Runs with r2SCAN in VASP are used to find the biaxial strain in the (001) plane at which the band gap of TaNbAl2N4O2 (P1) equals 3.08 eV within 0.01 eV. A relaxation with PBE preceded these calculations and fixed the structures. Calculations are available only at the following settings: -2, -1, 0, +1 and +2 %.

Starting at 0 %, the run gives 3.17 eV. This is too high, and one run does not show which way to go. A second run at +1 % gives 3.13 eV.

From the last two runs, a linear estimate gives about +2.2 %. The closest available setting, +2 %, yields 3.08 eV. Here the result meets the tolerance, and the search ends.